Target mean nearest-neighbour distance in crystals that contain carbon

Goal: a mean nearest-neighbour distance of 2.116 Å, within 0.010 Å, among 11 crystals that contain carbon. Method MACE-MPA-0, program MACE 0.3.16, one crystal per run. Candidates with their known mean atomic mass:

| candidate | structure | mean atomic mass (u) |
|---|---|---|
| GeC | R3m | 42.32 |
| TaNbWC3 | P3m1 | 82.29 |
| HfTaC2 | P4/nmm | 95.87 |
| TiCrAlC | P3m1 | 34.71 |
| Ga4CO4 | Cmc2_1 | 39.43 |
| Hf2GeSnC2 | P3m1 | 95.39 |
| TiTaC2 | Pmmn | 63.21 |
| CrW2As2C | Amm2 | 96.92 |
| Si7GeSnC7 | P3m1 | 29.50 |
| CO2 | C2 | 14.67 |
| HfTi5C2N2 | C2 | 46.99 |

Earlier results for crystals that contain carbon show that a higher mean atomic mass mostly goes with a larger mean nearest-neighbour distance. This guides the choice of candidates here.

Hf2GeSnC2 first. Result 2.217 Å. Too high, so the search moves to a lower mean atomic mass. TaNbWC3, with 82.29 u, gives 2.207 Å. Above target. The next candidate, TiTaC2, has a lower mean atomic mass of 63.21 u and returns 2.184 Å. Above target, so lower mean atomic mass next: HfTi5C2N2, mean atomic mass 46.99 u, gives 2.115 Å. That meets the target of 2.116 Å, so this crystal is the one looked for. Stopped after four runs.